The change in volume per atom of CsLaCl4 (R-3m) is calculated at several values of pressure with rSCAN in GPAW, until it reaches -11.24 % to within 0.60 %. Runs can be carried out at 1.5, 3, 4.5 and 6 GPa, and nowhere in between.

The initial calculation, at 3 GPa, returns -9.21 %. This lies above the target. To establish the direction, a second run is carried out at 1.5 GPa, which gives -5.26 %.

The last step went the wrong way, so the next run is at 4.5 GPa, on the other side. It gives -12.36 %. The target of -11.24 % falls between the results of two adjacent settings, 3 GPa and 4.5 GPa, and no available setting lies between these. Neither result is within the tolerance. The best available is 4.5 GPa, giving -12.36 %, and a straight-line estimate places the target near 4.0 GPa.

Below is the full set of runs, listed in the order performed.

```
pressure (GPa)  change in volume (%)
3                              -9.21
1.5                            -5.26
4.5                           -12.36
```